BaTiSnPbO6 (F-43m): uniaxial stress against strain along [001] under uniaxial stress

We look for the strain along [001] under uniaxial stress at which BaTiSnPbO6 (F-43m) has a uniaxial stress of 4.6 GPa. A deviation of up to 0.5 GPa is accepted. Each run is a PBE calculation with Quantum ESPRESSO 7.5. Runs are only possible at -2.4, -1.2, +1.2 and +2.4 %.

We start at -1.2 %. The result is -2.6 GPa. The search stands at a value that is too low. It is known that more stretching needs more tensile stress. Following that, the next setting is +1.2 %. It gives 2.3 GPa. A straight line through the last two runs reaches the target at about +2.3 %. The nearest available setting is +2.4 %, which gives 4.3 GPa. This value is close enough to the target of 4.6 GPa. The search took three runs.